Aim: to find the biaxial strain in the (001) plane at which the volume per atom of H2C7S6 (P-1) reaches 15.005 Å³, within 0.020 Å³. Method: rVV10 calculations in the unnamed plane-wave code. Calculations can be carried out at the following settings only: -3, -2, -1 and 0 %.

First setting: -2 %. Result: 14.834 Å³. The current result is too low. It is known that stretching a crystal usually gives it more volume, so the search moves to 0 %, where the value is 15.133 Å³. The last two runs, joined by a straight line, place the target at about -0.9 %. At -1 %, the nearest setting available, the result is 14.992 Å³. This meets the target of 15.005 Å³ within the tolerance, and the search stops here.